Looking among crystals of four elements for a given maximum zone-centre phonon frequency without LO shift

Aim: find which of 13 crystals of four elements reaches a maximum zone-centre phonon frequency without LO shift of 220.0 cm⁻¹, give or take 50.0 cm⁻¹. Method PBE+D3(BJ), program unnamed, one crystal at a time.

I collect the mean nearest-neighbour distance of each candidate from earlier calculations in the table below.

```
candidate  structure  mean nearest-neighbour distance (Å)
In4Te2SeS       P3m1                               2.7219
GaB3P2N2        Imm2                               1.7051
Lu2PBrCl2       P2/m                               2.5825
ReWTeS3         P3m1                               2.4569
Zr2TeSeS2         Pm                               2.6277
In4TeSeS2         Cm                               2.5962
TiSnSe3S          Pm                               2.5426
NbWSeS3         P3m1                               2.4576
AlB3P2N2        Imm2                               1.7031
GaB3P2N2        Pmm2                               1.6098
CdHgH3F         Amm2                               1.7815
BiSbS2I2      Pmn2_1                               2.7729
TaSn2SeS5         Cm                               2.4922
```

Among crystals of four elements, a larger mean nearest-neighbour distance has mostly gone with a lower maximum zone-centre phonon frequency without LO shift in earlier results, so I let the mean nearest-neighbour distance guide my choice. Run 1 is NbWSeS3, giving 410.1 cm⁻¹. Above target, so I go to In4TeSeS2, with a larger mean nearest-neighbour distance of 2.5962 Å, and get 279.3 cm⁻¹. Taking the last two results as a straight line, the target lies at a mean nearest-neighbour distance near 2.6590 Å, so I calculate Zr2TeSeS2 (2.6277 Å) next: 305.3 cm⁻¹. The result for Zr2TeSeS2 moved away from the target, against the rule of thumb, so mean nearest-neighbour distance is not all that counts. I carry on. Since the value is too high, I pick In4Te2SeS, whose mean nearest-neighbour distance is larger at 2.7219 Å. Result: 228.2 cm⁻¹. This is the crystal sought. Search finished after four runs.